Worked exercise: searching crystals that contain beryllium for a given band gap

We are given 14 crystals that contain beryllium. We look for one whose band gap equals 8.12 eV to within 0.30 eV. Each candidate is calculated separately with SCAN in VASP. Before starting, we collect the volume per atom of each candidate. These results come from earlier calculations and appear in the table below.

```
candidate       structure  volume per atom (Å³)
ZnBeSn2As4          I-42m                  23.6
Li2Be2SbAs          P-6m2                  17.6
BeO              wurtzite                   6.8
BeSe          zinc blende                  17.1
BeTe             wurtzite                  22.4
Mg2BeCd2HgS6           Pm                  22.3
Be2SeS              P-4m2                  15.7
Na2Be2SbAs          P-6m2                  20.8
ZnBePb2As4          I-42m                  24.7
BeTe          zinc blende                  22.4
MgBe2P2             P-3m1                  14.2
BeO              P4_2/mnm                   7.1
BeS           zinc blende                  14.3
BeTe            rock salt                  19.0
```

For crystals that contain beryllium, earlier results link the volume per atom to the band gap. A larger volume per atom mostly comes with a smaller band gap. The search follows this trend.

Step 1: calculate BeTe (zinc blende). The result is 2.24 eV. The last result lies below the target. We pick BeO (P4_2/mnm), since its volume per atom of 7.1 Å³ is smaller. Its result is 8.11 eV. This lies within the tolerance. The search therefore stops at this crystal.